Task: find the biaxial strain in the (001) plane that brings the density of TaCrN2 (P4/mmm) to 10.19 g/cm³ (tolerance 0.04 g/cm³). Method: optB86b-vdW, program: VASP. The calculations are restricted to the settings 0, +1.5, +3 and +4.5 %.

The search begins at 0 %, where the value is 10.98 g/cm³. With the value too high, the next setting is chosen on the side indicated by physics: stretching a crystal usually lowers its density. This gives +1.5 %, with the result 10.71 g/cm³. A line through the last two points meets the target at about +4.4 %. The run at +4.5 %, the nearest setting, yields 10.21 g/cm³. The tolerance is met, so no further run is needed.

All runs are summarised below, in the order of execution.

```
strain (%)	density (g/cm³)
0	10.98
1.5	10.71
4.5	10.21
```